This entry documents a search for the biaxial strain in the (100) plane at which NiSi (Pmmn) attains an in-plane stress of 2.13 GPa (tolerance 0.40 GPa), using PBEsol in VASP 6.6.1. The search is restricted to the computed settings, namely -2.4, -1.2, +1.2 and +2.4 %.

A first calculation at +2.4 % gives 4.28 GPa. As more stretching needs more tensile stress, and the value obtained so far was too high, the search continued with -1.2 %. The result was -2.35 GPa. A straight line through the last two runs reaches the target at about +1.2 %. The nearest available setting is +1.2 %, which gives 2.23 GPa. The search therefore ends, having required three runs in total.